Our question is which of 15 films with (010) faces has an ionisation energy equal to 2.9 eV, within a tolerance of 0.1 eV. We answer it by calculating one candidate at a time, with r2SCAN in VASP 6.6.1. Earlier calculations have already given the mean nearest-neighbour distance of every candidate. These values are collected in the following table.

```
candidate       crystal structure    film  mean nearest-neighbour distance (Å)
Zr2HfTiO8(010)               Cmmm  10.3 Å                                1.988
LaCO(010)                    C2/m   4.0 Å                                1.902
V2CdO6(010)                  C2/m   5.4 Å                                1.744
Ca2Ge(010)                   Pnma   9.6 Å                                2.946
YNbO4(010)                   Imm2  13.2 Å                                1.935
Zn2BeTeS2(010)               Imm2   3.9 Å                                2.217
B3SbAs2(010)                 Imm2  10.5 Å                                2.096
In3Sb2As(010)                Imm2  20.3 Å                                2.713
BaSnS2(010)                P2_1/c  18.7 Å                                2.698
CdSb(010)                    Pbca   8.3 Å                                2.800
InCuSeS(010)                   Cc  11.9 Å                                2.351
AlGaS3(010)                    Cc   6.4 Å                                2.233
Al2BAs3(010)                 Imm2  11.4 Å                                2.229
Sc2HfGeO7(010)                 Cm  13.2 Å                                1.879
AlIn2As2P(010)               Imm2   6.2 Å                                2.520
```

It helps to know a trend seen in earlier results for films with (010) faces: a larger mean nearest-neighbour distance usually comes with a lower ionisation energy. We rely on this trend when picking candidates.

To begin with, we calculate In3Sb2As(010) and find an ionisation energy of 4.8 eV. Because this is too high, the next run is for Ca2Ge(010), a crystal with a larger mean nearest-neighbour distance (2.946 Å). It yields 2.9 eV. Its value matches the target of 2.9 eV within the tolerance, so this crystal is the one we sought.